### Adjustment of biaxial strain in the (010) plane to meet a density specification for V2Zn2O7 (C2/m)

Question: at which biaxial strain in the (010) plane does the density of V2Zn2O7 (C2/m) reach 4.29 g/cm³, within 0.01 g/cm³? Calculations with PBEsol in VASP are used to answer it. Runs are available only at 0, +1, +2 and +3 %.

At 0 %, the starting point, the result is 4.33 g/cm³. So far the value is too high, and stretching a crystal usually lowers its density. On that basis +1 % is next. Outcome: 4.29 g/cm³. That is within tolerance of the target, so the search stops here.